A target substitution energy among point defects in crystals that contain aluminium

Which crystal, of 10 point defects in crystals that contain aluminium, reaches a substitution energy of 3.87 eV, within 0.10 eV? Candidates are calculated singly with r2SCAN in the unnamed code. Known values of the distance to the site's neighbours, from earlier calculations:

\begin{tabular}{lrrr}
\hline
candidate & crystal structure & defect & mean distance to neighbours (Å) \\
\hline
Al3InN4 & P3m1 & Ge-doped, cell of 32 atoms & 1.903 \\
Y3AlN4 & R-3m & C-doped, cell of 32 atoms & 2.444 \\
GaAlP2 & R3m & As-doped, cell of 28 atoms & 2.418 \\
Al3Ru4Mo & I4/mmm & Ir-doped, cell of 32 atoms & 2.627 \\
ScAlGa4N6 & Cm & P-doped, cell of 36 atoms & 2.294 \\
Al12CuRu & Amm2 & Zn-doped, cell of 56 atoms & 2.833 \\
Al2Ru & Fddd & Fe-doped, cell of 48 atoms & 2.612 \\
Zr2AlRh4Pb & R-3m & Ta-doped, cell of 32 atoms & 2.642 \\
AlInB2P4 & Amm2 & Sn-doped, cell of 32 atoms & 2.477 \\
MgAlAu2 & P6\_3/mmc & Zn-doped, cell of 32 atoms & 2.657 \\
\hline
\end{tabular}

Earlier results for point defects in crystals that contain aluminium suggest that a larger distance to the site's neighbours usually comes with a lower substitution energy. The search uses this.

The first candidate is Ta-doped Zr2AlRh4Pb, with a substitution energy of 1.02 eV. Too low. Next comes P-doped ScAlGa4N6, with a smaller distance to the site's neighbours of 2.294 Å. Result: 3.78 eV. The result lies within the tolerance, so this is the crystal being sought.